## Target density of states near the Fermi level of WP2 (Cmc2_1) via control of thickness of a film with (010) faces

This search determines the thickness of a film with (010) faces that brings the density of states near the Fermi level of WP2 (Cmc2_1) to 0.285 states/eV per atom, within 0.020 states/eV per atom. Calculations use LDA and are performed in PySCF. The geometries are those obtained from an earlier relaxation with PBE. Runs are available only at the following settings: 5.6, 11.2, 16.8 and 22.4 Å.

The first run is made at 5.6 Å and gives 0.782 states/eV per atom. First run: boundary setting, value too high. Consequently only one direction is open. The next run, with 11.2 Å, returns 0.387 states/eV per atom. Moving further in the same direction, to 16.8 Å, gives 0.328 states/eV per atom. The change was in the right direction but too small. Continuing to 22.4 Å gives 0.285 states/eV per atom. The result agrees with the target of 0.285 states/eV per atom within the tolerance. The search is complete after four runs.